### Tuning the Debye temperature of Cd8Te6SeS (Pmm2) by share of Cd replaced by Hg

For Cd8Te6SeS (Pmm2), the share of Cd replaced by Hg giving a Debye temperature of 181.4 K, within 3.0 K, is located through Stillinger-Weber calculations in LAMMPS. Calculations can be set up at 0, 37.5, 50, 75 and 100 % and at no other settings.

The search begins at 75 %, with a result of 156.2 K. The result falls short of the target. A second run at 37.5 %, to find the direction, gives 180.7 K. That meets the target within the tolerance. The search stops here after two runs.